There are 12 crystals of three elements to choose from. The target is a bulk modulus of 129.2 GPa, with a tolerance of 6.0 GPa. The candidates are calculated one after another with MACE-MPA-0+D3(BJ) in MACE 0.3.16. For each candidate, the formation energy is already known from earlier work. The table shows these values.

| candidate | structure | formation energy (eV/atom) |
|---|---|---|
| La5YO9 | P3m1 | −3.680 |
| NaLaTe2 | R-3m | −1.403 |
| LaAlTe3 | P3m1 | −0.818 |
| Cs2PbSe3 | C2/m | −0.796 |
| Mg3Zn4O7 | Imm2 | −2.113 |
| Al5Ga2As7 | C2 | −0.396 |
| ZnSnO3 | P2/c | −1.622 |
| Hf3Si3N8 | C2 | −1.341 |
| CaZrO3 | cubic perovskite | −3.294 |
| YTaO4 | C2/m | −3.383 |
| In8Se7S | R3m | −0.516 |
| In2AsP | R3m | −0.176 |

We use a trend to guide the search. For crystals of three elements, earlier results link a higher formation energy to a lower bulk modulus in most cases.

First, CaZrO3 is calculated. The result is 167.8 GPa. Since the value is too high, the search moves to a higher formation energy. The next candidate is Mg3Zn4O7, with −2.113 eV/atom. It gives 132.2 GPa. This crystal meets the target. No further candidates need to be checked.